To identify, among 13 crystals that contain aluminium, a crystal with a shear modulus of 93.69 GPa to within 4.00 GPa, PBEsol calculations in VASP are carried out for one candidate after another. From earlier work, the formation energy is available for each of the candidates, and is collected in the following table.

```
candidate        structure  formation energy (eV/atom)
Ti2NbAl5            P4/mmm                      −0.390
AlGaIn2As2P2          Fmm2                      −0.292
Al2GaNi2              P3m1                      −0.583
La2AlSi               Amm2                      −0.579
ScAl5N6                 R3                      −1.525
ZrTa3Al2C2            P3m1                      −0.614
TiAl                  P2/m                      −0.332
Al2GaP3              I-4m2                      −0.514
AlCoCu        half-Heusler                       0.232
Al2PN               Pmc2_1                      −0.867
TiNbAl2              I-4m2                      −0.332
SrLaTiAlO6           F-43m                      −3.355
Na3LiAl4O8              C2                      −2.655
```

In earlier results for crystals that contain aluminium, the formation energies and shear moduli have mostly moved in opposite directions, a higher formation energy usually meaning a lower shear modulus. The selection follows this pattern. The first candidate is Al2PN, whose shear modulus comes out at 63.81 GPa. To raise the result, a candidate with a lower formation energy is needed, and ScAl5N6 (−1.525 eV/atom) is calculated next, giving 94.94 GPa. This crystal therefore meets the requirement, and the search is complete.